### Matching a wanted maximum zone-centre phonon frequency without LO shift within a set of crystals of two elements

Which of 13 crystals of two elements has a maximum zone-centre phonon frequency without LO shift of 331.52 cm⁻¹, within 30.00 cm⁻¹? The maximum zone-centre phonon frequency without LO shift is calculated for one candidate at a time with SevenNet-0 in SevenNet. Values of the volume per atom, known from earlier calculations, are listed for all candidates below.

```
candidate            volume per atom (Å³)
NbCu (R-3m)                          15.8
BN (wurtzite)                         6.0
In2Co (I4/mmm)                       18.8
Pt3Si7 (Im-3m)                       15.8
Ta6O13 (C2/m)                        13.8
Fe4B3 (C2/c)                          8.6
Mg3P2 (Pn-3m)                        22.1
Ta3Mo2 (R-3m)                        17.2
Ni3Ir (R-3m)                         12.1
V5Ir (Cmmm)                          13.6
V3W (Fm-3m)                          14.1
Co2P (antifluorite)                  11.5
MgSn3 (Cmmm)                         26.2
```

Earlier results for crystals of two elements show that those with a larger volume per atom mostly have a lower maximum zone-centre phonon frequency without LO shift. This relation guides the choice of the next candidate. Ni3Ir is calculated first. Its maximum zone-centre phonon frequency without LO shift is 286.45 cm⁻¹. The result is too low, so a crystal with a smaller volume per atom is taken next: Co2P, with a volume per atom of 11.5 Å³. It gives 340.55 cm⁻¹. Co2P meets the target with 340.55 cm⁻¹, after two runs.